Calculations with PBE in VASP were used to determine the strain along [001] under uniaxial stress for which Zr3HfO8 (Amm2) reaches a mean nearest-neighbour distance of 2.0829 Å, within 0.0010 Å. Calculations are available only at -4.5, -3, -1.5 and 0 %, so the answer is limited to these settings.

At -4.5 %, the starting point, the result is 2.0932 Å. With the first run at an extreme setting giving too high a value, there was only one way to go, and -1.5 % was run next, giving 2.0803 Å. Since the results at -4.5 % and -1.5 % bracket the target, the next run was at -3 %, in between. It gives 2.0861 Å. No setting meets the tolerance. The target of 2.0829 Å lies between the results at the neighbouring settings -3 % and -1.5 %, but neither is close enough. The nearest is -1.5 %, with 2.0803 Å, and a straight line between the two results reaches the target at about -2.2 %.